This search looks for the shear strain between [001] and [110] at which the band gap of ZnTe (zinc blende) equals 0.908 eV, to within 0.010 eV. All runs are done with PBEsol in CP2K 2026.2. The available settings are 0, +2.25, +4.5 and +6.75 %, and no others can be run.

The first setting is 0 %, and it gives 1.062 eV. The result of the first run, taken at an end of the available settings, is too high. This leaves the settings on one side only. With +2.25 %, the calculation gives 0.992 eV. By a linear estimate from the last two runs, the target lies at about +4.9 %. The next run uses the nearest setting, +4.5 %, and gives 0.911 eV. This is within the tolerance. The search is complete.